A crystal with a minimum direct gap of 1.39 eV, to within 0.20 eV, is to be found among 10 crystals of space group R-3. Each candidate is calculated in turn with HSE06 in the unnamed plane-wave code. The following table gives the known mean atomic mass of each candidate.

| candidate | mean atomic mass (u) |
|---|---|
| MgGeS3 | 38.6 |
| MgGeO3 | 29.0 |
| CaPbO3 | 59.1 |
| MgGeSe3 | 66.8 |
| MgSnO3 | 38.2 |
| MgTiF6 | 23.3 |
| ZnGeO3 | 37.2 |
| SrTiO3 | 36.7 |
| Lu2CdSiO6 | 58.6 |
| CdSiO3 | 37.7 |

Earlier results for crystals of space group R-3 show that those with a higher mean atomic mass mostly have a smaller minimum direct gap. This was used to guide the choice of candidates. MgGeO3 is calculated first. A minimum direct gap of 6.15 eV is obtained. With the result too high, MgGeSe3 is taken next, as its mean atomic mass of 66.8 u is higher. It gives 0.79 eV. A straight line through the last two results puts the target at a mean atomic mass of about 62.6 u. Of the remaining candidates, CaPbO3 comes closest with 59.1 u, and it gives 3.18 eV. The search is concluded without a match. From the results obtained and the rule used to guide the search, the wanted crystal is expected to have a mean atomic mass between 59.1 u and 66.8 u, but none of the untried candidates falls within this interval. The closest value found was that of MgGeSe3, 0.79 eV.